To determine the biaxial strain in the (100) plane that gives Si2GeN4 (Pm) a volume per atom of 10.59 Å³ (within 0.02 Å³), I performed calculations with LDA in VASP 6.6.1. Calculations are available only at the following settings: -3.6, -2.4, -1.2 and 0 %.

A first calculation at -1.2 % yields 10.74 Å³. The value so far is too high. Since stretching a crystal usually gives it more volume, I move to -2.4 %, which gives 10.58 Å³. This lies within the tolerance of the target, so I end the search here, after two runs. By interpolation, the setting that gives exactly 10.59 Å³ lies near -2.33 %.